For Li2TaNbO6 (R-3), the question is which biaxial strain in the (0001) plane brings the minimum direct gap to 2.92 eV, within 0.01 eV. This is answered by calculations with PBEsol in Quantum ESPRESSO 7.5. Runs are limited to -0.8, 0, +0.8 and +1.6 %, and no intermediate settings are available.

A first calculation is made at 0 % and gives 3.00 eV. This is too high, and a single run does not show which way to go, so a second run is made at +1.6 %. It gives 2.93 eV. The target value is thus reached within the tolerance, and the search ends at this point.